The aim is to find, among 14 crystals that contain phosphorus, one with a minimum direct gap of 2.048 eV to within 0.100 eV. Candidates are calculated one after another using r2SCAN+D4 in the unnamed plane-wave code. For each candidate, the volume per atom is known from earlier calculations and is given here.

| candidate | structure | volume per atom (Å³) |
|---|---|---|
| Ga2In3As2P3 | R3m | 24.316 |
| Al5As2P3 | R3m | 21.254 |
| Ga2BP3 | Imm2 | 16.869 |
| B2PN | Pmn2_1 | 8.584 |
| Al3In2As3P2 | R3m | 23.772 |
| Ga5SbAsP3 | R3m | 22.081 |
| Al5Ga3As4P4 | Cm | 21.898 |
| In3AsP2 | I-4m2 | 26.377 |
| SiBPN4 | R3 | 11.655 |
| BP | zinc blende | 11.548 |
| Al2In3P5 | I-4m2 | 23.311 |
| GaAlP2 | R3m | 20.206 |
| Li4PH | I4_1/a | 14.198 |
| Ga7As6P | R3m | 22.102 |

For crystals that contain phosphorus, earlier results indicate that the minimum direct gap is mostly smaller where the volume per atom is larger. This trend guides the choice.

For the first candidate, Ga5SbAsP3, the minimum direct gap comes out as 0.192 eV. Too low a result leads to Li4PH, a candidate with a smaller volume per atom (14.198 Å³). The calculation gives 2.019 eV. This crystal is therefore the one sought, and the search ends.